Tuning the volume per atom of AlAg (Pm) by biaxial strain in the (001) plane

To establish the biaxial strain in the (001) plane at which the volume per atom of AlAg (Pm) equaled 17.05 Å³ to within 0.02 Å³, a series of EAM calculations was run in LAMMPS 22 Jul 2025. Only the settings -1.5, 0, +1.5 and +3 % were available for the calculations.

At 0 %, the initial run resulted in 16.69 Å³. The result was too low, so the next setting was taken on the side indicated by the relation that stretching a crystal usually gives it more volume. +3 % was then calculated, giving 17.04 Å³. This met the target of 17.05 Å³ within the tolerance, completing the search after two runs.